Question: at what strain along [001] under uniaxial stress is the minimum direct gap of ScInN2 (Pmn2_1) equal to 1.506 eV, within 0.005 eV? Method: PBEsol calculations with the unnamed code. Keep in mind that runs can be done at 0, +0.8, +1.6 and +2.4 % and nowhere in between.

The search begins at 0 %, which gives 1.602 eV. The first result, taken at an end of the range, was too high. That leaves settings on one side only, so we go on with +1.6 %, which yields 1.538 eV. A linear estimate from the last two runs points to about +2.40 %, so we run at +2.4 %, the closest setting, and get 1.506 eV. That is close enough to the target of 1.506 eV, and we are done after three runs.